Target: a longitudinal speed of sound of 4.8 km/s for Mg2Si (antifluorite), within 0.1 km/s. Setting to vary: share of Si replaced by Sn. Each value is calculated with PET-OMAD-S in UPET 0.3.1. The setting is limited to a fixed set. It can take 0, 25, 50, 75 and 100 %, and nothing in between.

The first run is at 50 %. It gives 5.4 km/s. That is above the target. A single run cannot tell the direction, so we also try 100 %. It gives 4.5 km/s.

The last two runs define a straight line. It meets the target at roughly 83 %. At 75 %, the nearest setting, we get 4.8 km/s. The result lies within the tolerance, so the search is over.